**Locating a prescribed density among crystals of three elements**

The task is to identify, among 15 crystals of three elements, one with a density of 7.92 g/cm³ within 0.20 g/cm³. Calculations with PBE in VASP are carried out for one candidate at a time. The table below gives the known mean atomic mass for every candidate.

\begin{tabular}{lrr}
\hline
candidate & structure & mean atomic mass (u) \\
\hline
AlSnH4 & P4/mmm & 24.95 \\
MgZrH4 & Cmmm & 19.93 \\
In3SbAs2 & Pmmm & 102.68 \\
LiTlF3 & cubic perovskite & 53.66 \\
BeSiSb2 & R3m & 70.15 \\
NaTi2Pt3 & P-3m1 & 117.33 \\
GaIn3P4 & P4/mmm & 67.26 \\
HfTl2F6 & Fm-3m & 77.92 \\
Ga3Sb2As & P6\_3mc & 87.94 \\
HfSiF & P6\_3mc & 75.19 \\
MgSnO2 & R-3m & 43.75 \\
PbTeS4 & P3m1 & 77.17 \\
GaIn5As6 & P-4m2 & 91.11 \\
PtMoTe3 & P4mm & 134.77 \\
HfAg2Sn2 & I4/mmm & 126.33 \\
\hline
\end{tabular}

Earlier results for crystals of three elements show that those with a higher mean atomic mass mostly have a higher density, and this guides the choice of candidates. The first candidate is PbTeS4, whose density comes out as 2.95 g/cm³. As the value is too low, the search moved to a higher mean atomic mass, taking PtMoTe3 (134.77 u). The outcome was 8.06 g/cm³. The result matches the target of 7.92 g/cm³, so this is the crystal that was looked for.